The task is to pick out, among 13 crystals of two elements, one with a density of 8.7 g/cm³, within 0.3 g/cm³. Each candidate is calculated in turn with r2SCAN+rVV10 in VASP. Each candidate comes with a known mean atomic mass, collected in the table below.

<table>
<tr><th>candidate</th><th>structure</th><th>mean atomic mass (u)</th></tr>
<tr><td>B2Se3</td><td>P3_121</td><td>51.7</td></tr>
<tr><td>RuSe2</td><td>Pa-3</td><td>86.3</td></tr>
<tr><td>HfTe2</td><td>P6_3/mmc</td><td>144.6</td></tr>
<tr><td>Ca2N</td><td>R-3m</td><td>31.4</td></tr>
<tr><td>MgSe</td><td>zinc blende</td><td>51.6</td></tr>
<tr><td>CdAu</td><td>CsCl type</td><td>154.7</td></tr>
<tr><td>Al3Ag</td><td>Cu3Au type</td><td>47.2</td></tr>
<tr><td>ZrCd3</td><td>Cu3Au type</td><td>107.1</td></tr>
<tr><td>SiGe</td><td>Pmma</td><td>50.4</td></tr>
<tr><td>InN</td><td>zinc blende</td><td>64.4</td></tr>
<tr><td>HfAg3</td><td>Cu3Au type</td><td>125.5</td></tr>
<tr><td>BaO</td><td>NiAs type</td><td>76.7</td></tr>
<tr><td>TaAl3</td><td>I4/mmm</td><td>65.5</td></tr>
</table>

Past results for crystals of two elements suggest that a higher mean atomic mass mostly comes with a higher density. The search leans on that tendency when picking candidates.

To start with, SiGe is calculated and gives 3.9 g/cm³. That is too low, so the next candidate should have a higher mean atomic mass: ZrCd3, with 107.1 u. It gives 8.5 g/cm³. That falls inside the tolerance, so this is the crystal the search set out to find.